Our question is which of 13 crystals that contain indium has a band gap equal to 4.4 eV, within a tolerance of 0.2 eV. We answer it by calculating one candidate at a time, with HSE06 in the unnamed code. The crystal structures used here had previously been relaxed with r2SCAN. For every candidate the mean atomic mass is already known, as listed in the following table.

\begin{tabular}{lrr}
\hline
candidate & structure & mean atomic mass (u) \\
\hline
ScInW2O8 & P-3m1 & 54.6 \\
AlInAsP & R3m & 61.9 \\
In6SbAsP4 & C222 & 84.1 \\
AlIn4As2P3 & R3m & 72.9 \\
Y2InCu3O6 & C2/m & 48.3 \\
In3Ru & P4\_2/mnm & 111.4 \\
Zn2GaIn3O8 & R-3m & 48.1 \\
Y2Sc2Ga2InN7 & Imm2 & 44.3 \\
In2AsP & P-4m2 & 83.9 \\
In4NiAu & P4/mmm & 119.2 \\
Ga2InBi2P & P3m1 & 117.2 \\
AlIn4As5 & R3m & 86.1 \\
YAl2InO6 & Cm & 35.4 \\
\hline
\end{tabular}

Within crystals that contain indium, earlier results show that the band gap is mostly smaller when the mean atomic mass is higher. This observation guides the choice that follows.

1. We begin with In6SbAsP4. Its band gap comes out as 0.8 eV.
2. The result falls short of the target. Following the rule of thumb, we move to a lower mean atomic mass and calculate YAl2InO6, whose mean atomic mass is 35.4 u. The result is 4.4 eV.

Its value matches the target of 4.4 eV within the tolerance, so this crystal is the one we sought.